The aim is a mean nearest-neighbour distance of 1.5371 Å for BN (zinc blende), within 0.0020 Å, and the biaxial strain in the (001) plane needed for it is determined by calculation (PBEsol, Quantum ESPRESSO). Only the settings -4.5, -3, -1.5 and 0 % are available for the runs.

A first run was made at 0 %, giving 1.5620 Å. The value obtained so far is too high. Since stretching a crystal usually moves its atoms apart, the next run is made with -3 %, which gives 1.5382 Å. This agrees with the target of 1.5371 Å within the tolerance. The search is therefore completed, after two runs.